In this example we search 11 crystals that contain aluminium for one with a minimum optical phonon frequency of 113.09 cm⁻¹, within 3.00 cm⁻¹. Each candidate's minimum optical phonon frequency is calculated in turn with PET-OMat-S in UPET 0.3.1. Earlier calculations give the bulk modulus for every candidate, as shown here.

```
candidate   structure  bulk modulus (GPa)
Al7Co            C2/m               95.51
Al3P2N           Imm2              100.70
TaAlCoRu         Pmmm              207.13
Y2AlCo2As        P4mm               67.66
Al4In            R-3m               57.01
AlNiPt           I4mm              181.91
V3Al2N         P4_132              186.17
Al3Rh      Cu3Au type              138.93
TiAl2Cu          Imm2              102.51
Ti2AlRu       Heusler              144.88
AlGaNiPd         P4mm              143.70
```

For crystals that contain aluminium, earlier results suggest that the minimum optical phonon frequency is mostly higher where the bulk modulus is higher. This is our guide in choosing the next candidate. The search starts with TiAl2Cu, for which we obtain 143.93 cm⁻¹. The result is above the target, so the next candidate should have a lower bulk modulus. We choose Y2AlCo2As, with 67.66 GPa, and get 115.67 cm⁻¹. The result is near enough to 113.09 cm⁻¹, and this crystal is the one we wanted.